In-plane stress of W4Se5S3 (Cm) as a function of biaxial strain in the (100) plane

Using CHGNet 0.3.0+D3(BJ) in the chgnet package, runs at several settings of the biaxial strain in the (100) plane are made until the in-plane stress of W4Se5S3 (Cm) lies within 0.30 GPa of 3.59 GPa. Calculations are available only at -1.5, -0.75, +0.75 and +1.5 %.

A first calculation at −1.5 % gives −3.03 GPa. The value so far is too low. Since more stretching needs more tensile stress, the next setting is +0.75 %, which gives 1.59 GPa.

The last two runs, joined by a straight line, point to about +1.72 %. At +1.5 %, the nearest available setting, the result is 3.48 GPa. The result lies within the tolerance, so the search stops here.